The task is to find the biaxial strain in the (11-20) plane at which CdSnO3 (R32) has a volume per atom of 13.11 Å³, to within 0.04 Å³. The calculations use MACE-MPA-0+D3(BJ) in MACE. The calculations can be set up for the following settings and no others: -3, -1.5, 0, +1.5 and +3 %.

We start at +3 % and obtain 13.47 Å³.

So far the result is too high. We know that stretching a crystal usually gives it more volume. This points to +1.5 % as the next setting, which gives 13.29 Å³.

A straight line through the last two runs reaches the target at about 0.0 %. The nearest available setting is 0 %, which gives 13.10 Å³.

This falls within the tolerance. The search is complete after three runs.